Using the unnamed code at the PBEsol level, we looked for a crystal among 11 crystals of space group R3m that contain sulfur whose density is 8.32 g/cm³, within 0.10 g/cm³, one calculation at a time.

Each candidate's mean atomic mass, already known, is given below.

| candidate | mean atomic mass (u) |
|---|---|
| MgS | 28 |
| Zn5Te3S2 | 77 |
| Pb5Te2Se2S | 148 |
| NbVCS | 47 |
| Zn2Hg2TeSe2S | 106 |
| Zn5TeSeS3 | 63 |
| GaCdAsS | 72 |
| Cu3AgGe4P4S4 | 53 |
| Zn3BeSeS3 | 48 |
| SnPbTeS | 121 |
| Zn3Cd2SeS4 | 63 |

Among earlier results for crystals of space group R3m that contain sulfur, those with a higher mean atomic mass mostly have a higher density, which guides the choice here.

The first candidate is GaCdAsS, with a density of 5.09 g/cm³. The value is too low, so the next candidate, Pb5Te2Se2S, has a higher mean atomic mass (148 u). It yields 8.28 g/cm³. So this is the one, and the search is complete after two runs.